Hf4Se3S5 (single layer): finding the biaxial strain in its plane that gives a chosen minimum direct gap

I looked for the biaxial strain in its plane at which the minimum direct gap of Hf4Se3S5 (single layer) hits 0.85 eV (tolerance 0.03 eV), using PBEsol in CP2K. Runs are only available at -2.4, -1.2, 0, +1.2 and +2.4 %.

At 0 % the result is 0.69 eV. That falls short, and the direction isn't clear from one run. At -2.4 % I get 0.34 eV. The last two runs, joined by a straight line, put the target near +1.1 %. The closest available, +1.2 %, gives 0.84 eV. This is within the tolerance, and the search is done.